There are 12 crystals of space group Pnma to choose from. We want one whose mean nearest-neighbour distance is 2.6664 Å, within 0.0400 Å, and we calculate one candidate at a time with LDA in CP2K. Each candidate comes with a known mean atomic mass, as listed here.

```
candidate  mean atomic mass (u)
TiSi                      37.98
AlPO4                     20.33
InNiBr3                   82.64
CuAsS                     56.84
InPO4                     34.96
ZrO2                      41.07
SbSI                      93.57
MgSiO3                    20.08
BiF3                      66.49
Sb2S3                     67.94
ScSbSe3                   80.73
GaPO4                     27.45
```

Earlier results for crystals of space group Pnma show that those with a higher mean atomic mass mostly have a larger mean nearest-neighbour distance. We use this to guide the choice.

1. Our first calculation is for CuAsS. The mean nearest-neighbour distance is 2.2490 Å.
2. The value is below the target. We therefore choose InNiBr3, which has a higher mean atomic mass of 82.64 u, and obtain 2.6030 Å.
3. Following the straight line through the last two results leads to a mean atomic mass near 87.26 u. The best match left is SbSI, at 93.57 u. Its value is 2.7052 Å.

The result lies within the tolerance, so we have found the crystal we wanted after three runs.